The task is to find the pressure at which BaAlGeH (P3m1) has a band gap of 0.814 eV, to within 0.005 eV. I use MS2 in GPAW for the runs. In this workflow I am limited to the settings 0, 2, 4 and 8 GPa.

The run at 0 GPa comes first and gives 0.909 eV.

Because the first run, at the end of the range, gave a value that was too high, I could only move in one direction. I chose 4 GPa and obtained 0.871 eV.

A straight line through the last two runs reaches the target at about 10.0 GPa. The nearest available setting is 8 GPa, which gives 0.812 eV.

So the answer is 8 GPa, with 0.812 eV, found in three runs.